Using PBEsol in VASP, we calculate the density of 12 crystals of space group Pnma one by one until a value of 6.24 g/cm³, within 0.30 g/cm³, is found.

The mean atomic mass, known beforehand for all candidates, is given in the table below.

```
candidate,mean atomic mass (u)
Sb2S3,67.9
PtGe,133.9
PdSn,112.6
GaPtBi,157.9
PbF2,81.7
HF,10.0
Ni2Ge,63.3
TiB,29.3
HfSi,103.3
NiSi,43.4
SrGe2O5,39.1
SnS,75.4
```

For crystals of space group Pnma, earlier results indicate that the density is mostly higher where the mean atomic mass is higher. This trend guides the search.

As the first candidate, PtGe has a density of 13.76 g/cm³. The value is too high. We therefore turn to NiSi, whose mean atomic mass is lower at 43.4 u, and obtain 6.10 g/cm³. This crystal is therefore the one sought, found after two runs.